Aim: find which of 10 crystals of space group Cm that contain selenium has a band gap of 0.670 eV, within 0.040 eV. The band gap is calculated with PBE+D3(BJ) in GPAW 26.7.0, one candidate at a time.

Earlier calculations give the mean nearest-neighbour distance of each candidate. The table lists them.

| candidate | mean nearest-neighbour distance (Å) |
|---|---|
| Ga4Te3Se2S | 2.5927 |
| Zr2Sn2Se7S | 2.6633 |
| WMoSe4 | 2.5285 |
| Ga6TeSe5 | 2.4811 |
| TiSnSe3S | 2.5465 |
| W3SeS5 | 2.4195 |
| Ga6Se5S | 2.4434 |
| NbTeSe | 2.6254 |
| Mo3Se5S | 2.4688 |
| In2Sb2Te5Se | 2.8784 |

Among crystals of space group Cm that contain selenium, a larger mean nearest-neighbour distance mostly goes with a smaller band gap, according to earlier results. We use this to choose the next candidate.

First candidate: NbTeSe. Its band gap comes out at 0.000 eV.

The result is too low. Next is a crystal with a smaller mean nearest-neighbour distance: W3SeS5, with 2.4195 Å. It gives 0.882 eV.

A straight line through the last two results puts the target at a mean nearest-neighbour distance of about 2.4690 Å. Of the candidates left, Mo3Se5S comes nearest with 2.4688 Å, and it gives 0.716 eV.

A linear estimate places the target near a mean nearest-neighbour distance of 2.4825 Å. The next candidate is Ga6TeSe5 (2.4811 Å), the closest of those remaining, with a result of 0.655 eV.

This is the crystal we were looking for. No further candidate is needed.